## Strain along [1-100] under uniaxial stress required for a specified mean nearest-neighbour distance in Ga4GeTe7 (P-3m1)

At which strain along [1-100] under uniaxial stress does the mean nearest-neighbour distance of Ga4GeTe7 (P-3m1) come to 2.829 Å, within 0.002 Å? Calculations with rev-vdW-DF2 in Quantum ESPRESSO 7.5 answer this. The set of permitted settings is -3, -2, -1 and 0 %. Runs outside this set are not possible.

A first calculation at −3 % returns 2.779 Å. Value so far: too low. Known behaviour: stretching a crystal usually moves its atoms apart. Next setting: −2 %, result 2.793 Å. Drawing a straight line through the last two points puts the target near +0.6 %. The run at 0 %, the closest available setting, gives 2.828 Å. This is within tolerance of the target, and the search ends.